At which thickness of a film with (110) faces does the work function of In2Ge (antifluorite) come to 4.019 eV, to within 0.004 eV? Calculations with WC in SIESTA are used to answer this. All structures used here were previously relaxed with r2SCAN. Calculations are available only at the following settings: 4.8, 7.2, 9.5 and 11.9 Å.

The search begins at 4.8 Å, where the result is 4.109 eV. At the extreme setting used first, the value was too high. This leaves only the settings on one side to be tried. The run at 7.2 Å gives 4.019 eV. This lies within the tolerance around the target of 4.019 eV, and the search ends after two runs.